Band gap across crystals that contain rubidium: looking for a match

Question for this entry: which of the 10 crystals that contain rubidium reaches a band gap of 4.04 eV (within 0.20 eV)? Each candidate gets its own r2SCAN calculation in GPAW.

From earlier calculations I already have the formation energy of each candidate:

| candidate | structure | formation energy (eV/atom) |
|---|---|---|
| RbAlF4 | P4/mbm | −3.6228 |
| CsRb2ScF6 | I4/m | −3.5159 |
| Rb2Al2As2O7 | Imm2 | −2.2725 |
| Cs3RbAu7Sn2 | R3m | −0.4174 |
| Rb2SnCl6 | Fm-3m | −1.7615 |
| Rb3TaO8 | I-42m | −1.5633 |
| RbKSe3 | Cmc2_1 | −0.9604 |
| Rb3KSn2I12 | P1 | −1.1859 |
| CsRb3Ga4S8 | C2 | −1.2352 |
| RbLiSe | P4/nmm | −1.3832 |

Previous results for crystals that contain rubidium link a higher formation energy with a smaller band gap in most cases, and I choose the next candidate with that in mind.

1. The first candidate is RbAlF4, and its band gap comes out as 8.21 eV.
2. That is too high, so next is a crystal with a higher formation energy: Rb2SnCl6, at −1.7615 eV/atom. It gives 3.05 eV.
3. Linear estimate: formation energy about −2.1186 eV/atom. Nearest remaining: Rb2Al2As2O7, −2.2725 eV/atom. Result: 3.98 eV.

Good enough: this crystal meets the target, and it took three runs.